Among 10 crystals that contain indium, the aim is one with a band gap of 1.04 eV, within 0.05 eV. Candidates are calculated one after another with PBEsol in the unnamed code.

Earlier calculations already give the volume per atom of every candidate. They are listed below.

| candidate | volume per atom (Å³) |
|---|---|
| AlGaInBAs4 (P1) | 21.6 |
| InSb (P3_121) | 30.4 |
| InAs (zinc blende) | 28.2 |
| Ga3InP4 (P-43m) | 21.4 |
| Ti3InN (Pm-3m) | 14.3 |
| InSb (wurtzite) | 34.6 |
| KCaInWO6 (F-43m) | 13.0 |
| In2O3 (Ia-3) | 13.1 |
| InCl3 (ReO3 type) | 31.8 |
| AlIn7N8 (P3m1) | 14.7 |

In earlier results for crystals that contain indium, the band gap was mostly smaller where the volume per atom was larger. I took this as the guide for the search. For AlGaInBAs4, the first candidate, the result is 0.09 eV. Since the value is too low, the next choice is In2O3, whose volume per atom is smaller at 13.1 Å³. The result is 1.04 eV. This crystal is the one being sought, so the search ends after two runs.